## Looking through point defects in crystals that contain silicon for the right defect formation energy

Among 16 point defects in crystals that contain silicon, I looked for one with a defect formation energy of 2.08 eV, within 0.30 eV, calculating one at a time with PBE in VASP 6.6.1. Here is the outward shift of the neighbours for each candidate, taken from earlier calculations:

```
candidate    crystal structure                                             defect  mean outward shift of neighbours (Å)
Si4SnC5                   P3m1         Si vacancy (site 4 of 4), cell of 29 atoms                                  0.26
Si7C                     P-43m                        C vacancy, cell of 31 atoms                                  0.13
SiC                       P3m1         Si vacancy (site 5 of 5), cell of 39 atoms                                  0.26
Mg2SiGeO6                   R3                Si-on-Ge antisite, cell of 40 atoms                                 −0.09
Si3Ge3N8                    R3         N vacancy (next to 3 Si), cell of 27 atoms                                  0.01
TiMoSi2                 Pmn2_1                Mo-on-Ti antisite, cell of 32 atoms                                 −0.01
PtIrSi2                 P2_1/m                       Ir vacancy, cell of 31 atoms                                 −0.05
K6Si2O7                 P2_1/c          K vacancy (site 2 of 3), cell of 29 atoms                                  0.17
NbSiC2                  P6_3mc                       Si vacancy, cell of 31 atoms                                  0.21
SiGe2Sn                    R3m                       Sn vacancy, cell of 27 atoms                                 −0.48
Ni2SiO4                 spinel                       Si vacancy, cell of 27 atoms                                  0.37
ScNi2Si2                I4/mmm                       Ni vacancy, cell of 24 atoms                                 −0.21
Si5GeN8                    I-4  Si-on-N antisite (next to 3 Si), cell of 28 atoms                                  0.35
Ti3TaSi2Ge2               Pmmm                Ti-on-Ta antisite, cell of 32 atoms                                 −0.01
ZrHfSi2O8                I-4m2  Zr-on-Si antisite (site 1 of 2), cell of 36 atoms                                  0.24
Si3Ge3Sn                  Imm2         Ge vacancy (site 3 of 6), cell of 27 atoms                                 −0.17
```

To choose, I relied on what earlier results show for point defects in crystals that contain silicon: where the outward shift of the neighbours is larger, the defect formation energy is mostly higher too.

First up was the Si vacancy in SiC, with a result of 6.79 eV. That is too high, so the next candidate needed a smaller outward shift of the neighbours: the Si-on-Ge antisite in Mg2SiGeO6, with −0.09 Å. It gave −2.86 eV. A linear estimate from the last two results gives an outward shift of the neighbours of about 0.09 Å. The nearest candidate still left was the C vacancy in Si7C (0.13 Å), which gave 3.26 eV. The last two results, joined by a straight line, point to an outward shift of the neighbours of about 0.09 Å. Among those left, the N vacancy in Si3Ge3N8 is closest with 0.01 Å. Its result was 5.08 eV. The result for the N vacancy in Si3Ge3N8 moved away from the target, against the rule of thumb, so the outward shift of the neighbours is clearly not all that counts. With the result too high, the Ir vacancy in PtIrSi2 came next because of its smaller outward shift of the neighbours (−0.05 Å). It gave 2.29 eV. Since this is within the tolerance, this crystal is the answer, found after five runs.